## Choosing the pressure that gives KScSn2O6 (Amm2) a wanted minimum direct gap

The question is at which pressure the minimum direct gap of KScSn2O6 (Amm2) reaches 3.2 eV, within 0.1 eV. Calculations with PBEsol in VASP 6.6.1 answer it. Calculations are available only at 0, 4, 8 and 16 GPa.

At 0 GPa, the first run gives 2.1 eV. The first run was made at a setting at one end of the range, and its value was too low, so only settings on one side remain. The next run therefore uses 4 GPa, which gives 2.5 eV. The last two runs define a straight line. That line meets the target at about 11.0 GPa. The next run is at the nearest available setting, 8 GPa, and gives 2.8 eV. A linear estimate from the last two runs puts the target near 13.3 GPa. The closest setting that can be used is 16 GPa. The run there gives 3.5 eV. Settings 8 GPa and 16 GPa sit next to each other in the range. Their results bracket the target of 3.2 eV. Yet both are outside the tolerance. We report 16 GPa as the closest, with 3.5 eV. A linear estimate between them gives about 12.6 GPa.